# Matching a required substitution energy within a set of tantalum-doped crystals

This search looked for a crystal among 12 tantalum-doped crystals whose substitution energy was -0.840 eV to within 0.060 eV. Each candidate was calculated separately with PET-MAD-S 1.6 in UPET 0.3.1. Values of distance to the site's neighbours for each candidate, taken from earlier calculations, were as follows.

| candidate | crystal structure | defect | mean distance to neighbours (Å) |
|---|---|---|---|
| W3MoO12 | P4 | Ta-doped, cell of 32 atoms | 1.93 |
| NbW2CN2 | P-6m2 | Ta-doped, −2.4% biaxial strain in the (0001) plane, cell of 24 atoms | 2.20 |
| TiSi2 | Cmcm | Ta-doped, cell of 30 atoms | 2.68 |
| CaMo2PbO8 | I-4 | Ta-doped, cell of 24 atoms | 1.87 |
| NbAs | WC type | Ta-doped, cell of 36 atoms | 2.63 |
| MoSi2 | P6_222 | Ta-doped, cell of 27 atoms | 2.63 |
| TiAg | P4/nmm | Ta-doped, cell of 32 atoms | 2.89 |
| Mo | bcc | Ta-doped, cell of 32 atoms | 2.76 |
| ZrHfC | Pmn2_1 | Ta-doped, cell of 24 atoms | 2.20 |
| TiNbAl5Cu | P4/mmm | Ta-doped, cell of 32 atoms | 2.81 |
| ZrHf5 | P-6m2 | Ta-doped, cell of 24 atoms | 3.15 |
| Sc4InN3 | P6_3/mmc | Ta-doped, cell of 48 atoms | 2.11 |

For tantalum-doped crystals, earlier results indicated that substitution energy mostly rose with distance to the site's neighbours, with a larger distance to the site's neighbours giving a higher substitution energy. Candidates were chosen accordingly. Ta-doped Sc4InN3 was calculated first and gave 1.694 eV. To bring the value down toward the target, Ta-doped CaMo2PbO8 was taken next for its smaller distance to the site's neighbours of 1.87 Å. The result was -0.869 eV. The tolerance was met with this crystal, and the search ended.